The question is at which share of Ta replaced by V the density of TaB2 (P6/mmm) reaches 11.34 g/cm³, within 0.40 g/cm³. I answered it with PBEsol calculations in VASP. I can only run the calculations at 0, 33.3, 66.7 and 100 %, so the answer has to come from one of those settings.

First I tried 0 %. That gives 12.39 g/cm³. With the first run placed at one end of the range of settings and its result too high, all remaining candidates lie on a single side. Among them, 33.3 % comes next, and it gives 10.16 g/cm³. I ended up bracketing 11.34 g/cm³ between 0 % and 33.3 %. These are adjacent settings and neither gets within the tolerance. Of the two, 0 % comes closest at 12.39 g/cm³, and linear interpolation puts the target at about 16 %.